The task is to determine at which biaxial strain in the (001) plane the volume per atom of NiPt3Si4 (Pm) comes to 14.439 Å³ within 0.030 Å³. Each run is a PBEsol calculation in VASP 6.6.1. In this exercise the calculations can be carried out only at the settings -2, -1, 0, +1 and +2 %, so the answer must be chosen from among these values.

Starting at 0 %, we find 14.148 Å³.

At this stage the value is too low. It is known that stretching a crystal usually gives it more volume, and so the setting +1 % should bring the value closer to the target. The run gives 14.291 Å³.

A straight line through the last two runs reaches the target at about +2.0 %. The nearest available setting is +2 %, and it gives 14.435 Å³.

This is within the tolerance of the target, so the search ends here.